Which of the crystals of space group R-3m has the wanted shear modulus: work so far

We are looking for a crystal among 9 crystals of space group R-3m whose shear modulus is 22 GPa, to within 5 GPa. Each candidate is calculated with MACE-MPA-0 in MACE 0.3.16, one after the other.

We start from the volume per atom of each candidate, which earlier calculations provide:

| candidate | volume per atom (Å³) |
|---|---|
| Sc4CuAg3O8 | 14.013 |
| AgAsS2 | 19.341 |
| Hf2Nb3C5 | 11.802 |
| Sc6InN7 | 11.726 |
| NbW4 | 16.427 |
| CsRbH2 | 29.449 |
| HfTaNb2N4 | 11.194 |
| SiSn | 27.059 |
| Co2RhIr | 12.978 |

Within crystals of space group R-3m, earlier results link a larger volume per atom to a lower shear modulus in most cases. This relation shapes the choice of candidates.

Our first calculation was for Co2RhIr. Its shear modulus is 137 GPa. Too high. We therefore moved to a larger volume per atom and took SiSn, with 27.059 Å³. It yields 18 GPa. The result lies close enough to 22 GPa, which makes this crystal the one we wanted. The search ended after two runs.